**Finding the share of Ge replaced by Si that gives MgGeN2 (Pna2_1) a desired lattice parameter b**

The question addressed here is at which share of Ge replaced by Si the lattice parameter b of MgGeN2 (Pna2_1) reaches 6.54 Å, within 0.01 Å, and it is answered by PBEsol calculations in VASP. Calculations are available only at 0, 25, 50, 75 and 100 %, so the answer can be given only in terms of these settings.

The first run, at 100 %, gives 6.47 Å.

With the first run at one end of the range producing a value that was too low, only settings lying on one side were left to examine. Of these, 50 % came next, and the result was 6.54 Å.

This falls within the tolerance around the target of 6.54 Å, so the search closes after two runs.